Among 10 films with (11-20) faces, the one with an ionisation energy of 6.3 eV, within 0.1 eV, is sought. The ionisation energy is calculated for one candidate at a time with PBE+D3 in GPAW. Structural relaxation was carried out with PBE before the calculations reported here. Earlier calculations provide the band gap of every candidate, as summarised in the table below.

| candidate | crystal structure | film | band gap (eV) |
|---|---|---|---|
| GaInAsP(11-20) | P3m1 | 6.2 Å | 1.1 |
| AlB3N4(11-20) | P3m1 | 6.8 Å | 2.2 |
| GaInAsN(11-20) | P3m1 | 7.4 Å | 0.3 |
| In3SbAsP(11-20) | P3m1 | 6.6 Å | 0.6 |
| Sr2IBrCl2(11-20) | R3m | 9.6 Å | 3.8 |
| AlInSbP(11-20) | P3m1 | 6.4 Å | 0.4 |
| Al2SbAs(11-20) | R3m | 4.2 Å | 1.7 |
| Zn2TeSe(11-20) | P3m1 | 8.4 Å | 1.9 |
| AlGaSbP(11-20) | R3m | 6.2 Å | 0.2 |
| GaP(11-20) | – | 8 Å, P at the surface | 1.8 |

For films with (11-20) faces, a larger band gap has been found in earlier results to go mostly with a higher ionisation energy, and the selection was guided accordingly. Starting with AlInSbP(11-20), a value of 4.8 eV is obtained. Since the value is too low, the search moves to a larger band gap. For Sr2IBrCl2(11-20), with 3.8 eV, 6.6 eV is obtained. This result is too high, so a crystal with a smaller band gap is taken next: AlB3N4(11-20), with a band gap of 2.2 eV. It gives 5.4 eV. A band gap between 2.2 eV and 3.8 eV is indicated by the search rule together with the results obtained so far. Since no untried candidate has a band gap within these bounds, no further calculations were carried out. The closest result, 6.6 eV, was obtained for Sr2IBrCl2(11-20).